Pressure as a means of setting the density of Pb6SeS5 (C2/m)

The aim is to determine the pressure for which Pb6SeS5 (C2/m) attains a density of 8.125 g/cm³, within a tolerance of 0.050 g/cm³. The calculations are carried out in UPET with PET-OMAD-S. Calculations are available only at the following settings: 0, 2, 4 and 8 GPa.

At 0 GPa, the initial calculation yields 7.836 g/cm³. So far the result is too low. It is known that pressure raises the density. The search therefore moves to 4 GPa, which yields 8.372 g/cm³. A straight line through the last two runs reaches the target at about 2.2 GPa. The nearest available setting is 2 GPa, which gives 8.119 g/cm³. This lies within the tolerance around the target of 8.125 g/cm³, and the search ends after three runs.

The following table records every run discussed here, in the sequence of execution.

| pressure (GPa) | density (g/cm³) |
|---|---|
| 0 | 7.836 |
| 4 | 8.372 |
| 2 | 8.119 |